**Ti3Sb (Pm-3n): adjusting biaxial strain in the (001) plane to reach a given density**

We looked for the biaxial strain in the (001) plane that brings the density of Ti3Sb (Pm-3n) to 6.654 g/cm³ (tolerance 0.010 g/cm³), calculating with PBEsol in VASP. The settings open to us are limited to -2.4, -1.6, -0.8 and 0 %.

At -0.8 % the result is 6.513 g/cm³.

At this stage the value is too low. Given that stretching a crystal usually lowers its density, the next setting is -2.4 %, at 6.650 g/cm³. That falls within the tolerance, which ends the search after two runs.